The task: find the strain along [001] under uniaxial stress at which Pt2MoSi3 (Pmc2_1) has a volume per atom of 14.892 Å³, give or take 0.008 Å³. Each trial is a PET-OMat-S calculation run in UPET. Keep in mind that results can be obtained for -2.25, -1.5, -0.75 and 0 % only, so those are the settings we can check.

At 0 %, the first calculation gives 14.990 Å³. So far the result is too high. Here it helps that stretching a crystal usually gives it more volume. Following that, we move to -0.75 %, which gives 14.941 Å³.

A straight line through the last two runs reaches the target at about -1.50 %. The nearest available setting is -1.5 %, and it gives 14.891 Å³. That is close enough to the target of 14.892 Å³, and we can stop.